**Candidates among crystals that contain barium with a prescribed mean nearest-neighbour distance**

Among 11 crystals that contain barium, a crystal with a mean nearest-neighbour distance of 2.0267 Å, within 0.0500 Å, is sought. Calculations with r2SCAN in the unnamed plane-wave code are carried out for one candidate after another.

For all candidates, the mean atomic mass is known beforehand. The values are listed below.

| candidate | structure | mean atomic mass (u) |
|---|---|---|
| Ba4Zr3SnO12 | P4/mmm | 57 |
| Ba3SrTe4 | Pm-3m | 126 |
| Ba4SrZr5O15 | Cmmm | 53 |
| BaTiO3 | P6_3/mmc | 47 |
| Ba2RuPbO6 | P4/mmm | 68 |
| BaSrZn2O4 | Amm2 | 52 |
| BaBi | P-6m2 | 173 |
| Ba4Se3S5 | P1 | 79 |
| BaSn2PbO6 | Amm2 | 68 |
| BaSrTi2O6 | Cm | 42 |
| BaCdSO | Cmcm | 74 |

For crystals that contain barium, earlier results indicate that the mean atomic mass and the mean nearest-neighbour distance mostly rise together. Candidates were therefore chosen on this basis.

For the first candidate, Ba4SrZr5O15, a value of 2.2641 Å is found. A crystal with a lower mean atomic mass is required, as the last value is too high. BaSrTi2O6, whose mean atomic mass is 42 u, yields 2.0475 Å. The target 2.0267 Å is thereby met, so this crystal was taken as the one looked for.